**Finding a crystal with a chosen Drude plasma energy among crystals of the CsCl type**

There are 10 crystals of the CsCl type to choose from. We want one whose Drude plasma energy is 8.1 eV, within 0.1 eV, and we calculate one candidate at a time with vdW-DF-cx in VASP.

Earlier calculations provide a useful starting point. The table lists the volume per atom of every candidate.

```
candidate  volume per atom (Å³)
TaMo                     16.407
GaRu                     13.421
AlNi                     11.822
RuSi                     12.440
TiMo                     15.324
MgAu                     17.428
NbMo                     16.477
AlRh                     13.236
AlRu                     13.265
AlCo                     11.324
```

For crystals of the CsCl type, earlier results suggest a pattern. Where the volume per atom is larger, the Drude plasma energy is mostly higher as well. We let this guide the search.

The first candidate is MgAu, which gives 8.8 eV. Too high. To bring the value down, we move to a smaller volume per atom. The next candidate is TaMo with 16.407 Å³, and it gives 8.1 eV. We are now within the tolerance, so this is the crystal the search was meant to find.